I want the density of Pb6TeSe2S3 (P2/m) to come to 8.092 g/cm³, within 0.004 g/cm³, and I search for the strain along [100] under uniaxial stress that achieves this with PBEsol calculations in Quantum ESPRESSO. You can choose among -3, -2, -1 and 0 %, since these are the settings at which runs can be done.

I begin with -2 %, which yields 8.120 g/cm³.

With the value too high, I look at what we know: stretching a crystal usually lowers its density. This points me to -1 %, and that run gives 8.092 g/cm³.

Close enough: the search finishes here, after two runs in total.